Among 10 crystals of four elements, we looked for an effective hole mass of 2.62 mₑ, within 0.10 mₑ. The effective hole mass was computed with LDA in PySCF for one candidate at a time. Before these calculations, the structures were relaxed with PBEsol.

Earlier calculations provide the minimum direct gap for all candidates. The table lists them.

\begin{tabular}{lrr}
\hline
candidate & structure & minimum direct gap (eV) \\
\hline
Al2B2AsP3 & Amm2 & 0.470 \\
Al2InSb2As & I-4m2 & 0.375 \\
Cs2LaAgCl6 & Fm-3m & 3.748 \\
La2LuYO6 & P3m1 & 3.548 \\
YAl2GaN4 & P-42m & 2.597 \\
TlPbI2Br & P2\_1/m & 1.562 \\
Cs2AgBiCl6 & Fm-3m & 2.483 \\
TlPbI2Br & P4/mmm & 0.859 \\
Cs2AgPCl6 & Fm-3m & 1.851 \\
Al2InAsP2 & P3m1 & 1.483 \\
\hline
\end{tabular}

For crystals of four elements, earlier results show that the effective hole mass is mostly larger where the minimum direct gap is larger. The search made use of this. We began with Al2InAsP2, which gives 0.24 mₑ. The result falls short of the target. La2LuYO6, with its larger minimum direct gap of 3.548 eV, gives 3.57 mₑ. A linear estimate places the target near a minimum direct gap of 2.959 eV. The closest remaining candidate is YAl2GaN4, with 2.597 eV, which gives 1.59 mₑ. The search ended without a match. From the results so far and the search rule, the wanted crystal should have a minimum direct gap between 2.597 eV and 3.548 eV. None of the untried candidates lies in this range. The closest result was that of La2LuYO6, with 3.57 mₑ.